Which biaxial strain in the (10-10) plane gives MgCdTeS (R3m) the wanted band gap

The goal is the biaxial strain in the (10-10) plane at which MgCdTeS (R3m) has a band gap of 0.556 eV, to within 0.020 eV. Runs use PBE in VASP 6.6.1. Runs are only possible at the settings 0, +1, +2 and +3 %.

We start at 0 % and obtain 0.763 eV. +1 % is tried next and gives 0.658 eV. It was the only direction left, because the first run used an extreme setting and its value was too high.

From a linear estimate the target lies at about +2.0 %. Running at the nearest setting, +2 %, yields 0.555 eV. That is close enough to the target of 0.556 eV, and no further runs are needed.

Below is the full list of runs described above, in chronological order.

```
strain (%),band gap (eV)
0,0.763
1,0.658
2,0.555
```